Among 10 elemental crystals, which one has a shear modulus of 41.4 GPa, to within 5.0 GPa? Candidates are calculated one after the other with GFN1-xTB in tblite.

Values of the volume per atom from earlier calculations are available for each candidate and are shown in the table below.

| candidate | structure | volume per atom (Å³) |
|---|---|---|
| Ge | R-3 | 22.424 |
| C | diamond | 5.566 |
| Ir | hcp | 15.404 |
| C | R-3m | 8.606 |
| Pd | hcp | 15.871 |
| Ru | fcc | 14.059 |
| Ge | Ia-3 | 22.567 |
| Ge | P4_32_12 | 22.370 |
| Ti | hcp | 18.298 |
| Rh | hcp | 14.379 |

For elemental crystals, previous results indicate that the shear modulus is mostly lower where the volume per atom is larger. The next candidate is chosen on this basis. The first calculation is carried out for Ge (R-3) and yields a shear modulus of 34.0 GPa. As the result is too low, a candidate with a smaller volume per atom is taken next. For Ge (P4_32_12) (22.370 Å³), the calculation gives 38.3 GPa. The value agrees with the target of 41.4 GPa within the tolerance, so this crystal is the one being looked for.